**A target minimum direct gap among crystals of space group R-3m**

The task: find one of 9 crystals of space group R-3m whose minimum direct gap is 2.029 eV, within 0.070 eV. We calculate candidates one by one with r2SCAN in GPAW. For each candidate, earlier calculations provide the mean nearest-neighbour distance. We list these values below.

```
candidate  mean nearest-neighbour distance (Å)
GeC                                     1.7844
YTlSe2                                  2.9876
NaSbN2                                  2.2378
NaCuI2                                  2.9837
HgPbS2                                  2.8389
TlBiSe2                                 3.0441
TlBiTe2                                 3.2287
TlBiS2                                  2.9354
TaCuN2                                  1.9148
```

Earlier results for crystals of space group R-3m show that those with a larger mean nearest-neighbour distance mostly have a smaller minimum direct gap. We use this to guide the choice.

We start with TaCuN2. The result is 1.005 eV.

The result lies below the target. The next candidate needs a smaller mean nearest-neighbour distance. We take GeC (1.7844 Å) and get 2.004 eV.

So this crystal is the one we want. The search ends.